Using PBEsol in the unnamed code, we search 13 films with (110) faces for one with an ionisation energy of 5.12 eV, allowing a deviation of 0.07 eV. Candidates are calculated one at a time.

Earlier calculations give the band gap for every candidate, as shown in the following table.

```
candidate        crystal structure                    film  band gap (eV)
ZrO2(110)                   P2_1/c                   7.3 Å          3.779
AlGaInAs3(110)              C222_1                  11.0 Å          0.364
ZnTe(110)              zinc blende                  15.0 Å          1.603
MgZnTe2(110)                 I-42d                  11.1 Å          2.056
BaSrF4(110)                      –  8 Å, Ba at the surface          5.523
Ge3Sn(110)                    C2/m         4.0 Å, H-capped          2.165
InCuSe2(110)                 I-42d                  10.2 Å          0.536
MgZn4O5(110)                I4/mmm                   8.5 Å          1.125
In2GeTe(110)                 I-42d                   6.8 Å          0.318
ThSiO4(110)               I4_1/amd                   7.6 Å          4.115
Cu4SeO(110)                  P-43m                   6.6 Å          0.594
GaAlN2(110)                      –  8 Å, Al at the surface          0.982
Cd2Ge2As3N(110)                  –   8 Å, N at the surface          0.526
```

We can narrow the search with a trend seen in earlier results for films with (110) faces: those with a larger band gap mostly also have a higher ionisation energy. The first candidate is In2GeTe(110), with an ionisation energy of 4.65 eV. Since the result is below the target, we look for a larger band gap. ZnTe(110), at 1.603 eV, gives 5.13 eV. With a result this close to 5.12 eV, this crystal is the answer, found after two runs.